For GaSb (zinc blende), the volume per atom is to be brought to 30.19 Å³ within 0.03 Å³ by choosing the strain along [111] under uniaxial stress. Runs use MACE-MPA-0 in MACE 0.3.16. The available settings are 0, +1, +2 and +3 %, and no others.

A first run is made at 0 %. It gives 29.84 Å³. +2 % is tried next because the value so far is too low and stretching a crystal usually gives it more volume. The result is 30.20 Å³. The result is within the tolerance. The search is complete after two runs. Exactly 30.19 Å³ would lie at roughly +1.94 %, by interpolation between runs.